**Tuning the ionisation energy of MoO3 (single layer) by strain along the line at right angles to a shortest lattice vector under uniaxial stress**

The target was an ionisation energy of 9.505 eV for MoO3 (single layer), with a tolerance of 0.009 eV, and the setting to find was the strain along the line at right angles to a shortest lattice vector under uniaxial stress. All runs used HSE03 in VASP 6.6.1. I used structures that had been relaxed beforehand with PBE. The calculations could only be run at -1, -0.5, 0, +0.5 and +1 %.

At 0 %, the first result was 9.422 eV. The result fell short of the target, and I did not yet know which way to go, so I ran +0.5 % next to find out. It gave 9.465 eV.

A linear estimate from the previous two points gave about +0.97 %. I ran the nearest available setting, +1 %, which gave 9.507 eV. That matched the target of 9.505 eV within the tolerance, so I stopped.